We searched 8 films that contain phosphorus for one with an ionisation energy of 5.05 eV, to within 0.02 eV. Candidates were calculated one after the other with PBE+D4 in VASP. All structures were taken from an earlier relaxation with PBEsol.

Below, the candidates are listed together with their band gap from earlier calculations.

| candidate | crystal structure | film | band gap (eV) |
|---|---|---|---|
| InP(110) | – | 8 Å, P at the surface | 1.33 |
| Al2GaP2N(11-20) | P3m1 | 5.5 Å | 0.67 |
| GaInAsP(11-20) | P3m1 | 8.1 Å | 1.46 |
| GaP(110) | – | 10 Å, P at the surface | 0.94 |
| In2AsP(11-20) | R3m | 8.4 Å | 1.10 |
| Ga2PN(100) | Pmn2_1 | 3.5 Å | 2.61 |
| In2PN(110) | – | 8 Å, N at the surface | 0.21 |
| In2SbP(110) | – | 8 Å, Sb at the surface | 0.51 |

Among films that contain phosphorus, a larger band gap mostly goes with a higher ionisation energy, according to earlier results. This guides which candidate to try next. A first calculation for InP(110) gives 5.22 eV. The value lies above the target. A crystal with a smaller band gap is therefore next: In2AsP(11-20), whose band gap is 1.10 eV. It gives 5.04 eV. The search is complete: this is the crystal being looked for.